For Y4Zr3HfO14 (R-3m), the task is to tune the biaxial strain in the (0001) plane until the strain normal to the plane is −2.2 % to within 0.2 %. The calculations were done with PET-OMat-S in UPET. For reference, the setup only allows runs at -3, -1.5, +1.5 and +3 %.

I started at −1.5 % and got 1.1 %. The value so far is too high. Since a crystal that is stretched in a plane usually gets thinner across it, the next setting to try is +3 %, which gave −2.1 %. That's within the tolerance, so the search is done.